# Picking a crystal by its band gap from crystals that contain zirconium

Task: among 12 crystals that contain zirconium, find one with a band gap of 1.4 eV ± 0.2 eV. Each candidate is calculated separately with SCAN in VASP. Structures were relaxed beforehand with PBE.

The mean atomic mass of each candidate is already known:

```
candidate                  mean atomic mass (u)
ZrO2 (rutile)                             41.07
SrZrO3 (cubic perovskite)                 45.37
ZrHfTi2O8 (P2)                            41.12
ZrHfN2 (P4/mmm)                           74.43
ZrTiSn2O6 (Amm2)                          47.25
NaZr2HO5 (Cm)                             31.83
Zr3HfS8 (I-42m)                           59.05
ZrTi3O8 (C2/m)                            30.23
Sr2ZrRuO6 (I4/m)                          46.35
Sr3ZrSn2O9 (Cmmm)                         49.03
Zr2HfGeO8 (P1)                            46.80
ZrHf3N4 (R-3m)                            85.34
```

Among crystals that contain zirconium, a higher mean atomic mass has mostly gone with a smaller band gap in earlier results, and the search uses this. The calculation for ZrO2, the first candidate, yields 4.0 eV. Since that is too high, ZrHfN2, with a higher mean atomic mass of 74.43 u, is next. Result: 0.0 eV. A straight line through the last two results gives a target mean atomic mass of about 62.75 u. Zr3HfS8, at 59.05 u, is the closest one left and yields 1.3 eV. The crystal fits the target 1.4 eV. The search is finished.